The goal is an in-plane stress of -1.378 GPa for InTe2 (P-3m1), within 0.100 GPa. We vary the biaxial strain in the (001) plane and calculate with PW91 in SIESTA. Calculations are available only at -2, -1, +1 and +2 %.

We start at +1 %. This gives 0.485 GPa. Because more stretching needs more tensile stress, a result that is too high points to -2 %. That setting gives -1.397 GPa. This value is close enough to -1.378 GPa. The search is complete after two runs. Interpolated, the setting for exactly -1.378 GPa is about -1.97 %.